## How I found the biaxial strain in the (111) plane for a chosen mean nearest-neighbour distance in TiCoSb (half-Heusler)

I searched for the biaxial strain in the (111) plane at which the mean nearest-neighbour distance of TiCoSb (half-Heusler) comes to 2.507 Å, with a tolerance of 0.004 Å, running PBE in CP2K 2026.2. My runs are limited to -3, -2, -1 and 0 %, with nothing in between.

My first run was at 0 %, which gives 2.560 Å.

So far the value is too high. We know that stretching a crystal usually moves its atoms apart, so the next setting I tried was -1 %. It gave 2.539 Å.

That step went the right way but not far enough, so I went further, to -3 %. It gives 2.500 Å.

The target lies between the results at -3 % and -1 %, so I tried -2 %, which is in between. It gives 2.519 Å.

So the search ends without a match. The neighbours -3 % and -2 % straddle 2.507 Å, and neither is close enough. I would report -3 %, which gave 2.500 Å, and note that a linear estimate places the target near -2.6 %.